Setting the maximum zone-centre phonon frequency without LO shift of WO3 (ReO3 type) by biaxial strain in the (001) plane

Target: a maximum zone-centre phonon frequency without LO shift of 577 cm⁻¹ for WO3 (ReO3 type), within 1 cm⁻¹. Setting: biaxial strain in the (001) plane. Method: r2SCAN in VASP. The available settings are limited to 0, +0.8, +1.6 and +2.4 %.

The first run, at 0 %, gives 588 cm⁻¹. Run one used an extreme setting, and its value was too high. That leaves settings on one side only, and +1.6 % comes next, giving 581 cm⁻¹. A straight line through the last two runs reaches the target at about +2.51 %. The nearest available setting is +2.4 %, which gives 577 cm⁻¹. After three runs, the target is met at +2.4 %, where the result is 577 cm⁻¹.

Here are all the runs from above, in the order they were carried out.

| strain (%) | max. phonon at Γ, no LO shift (cm⁻¹) |
|---|---|
| 0 | 588 |
| 1.6 | 581 |
| 2.4 | 577 |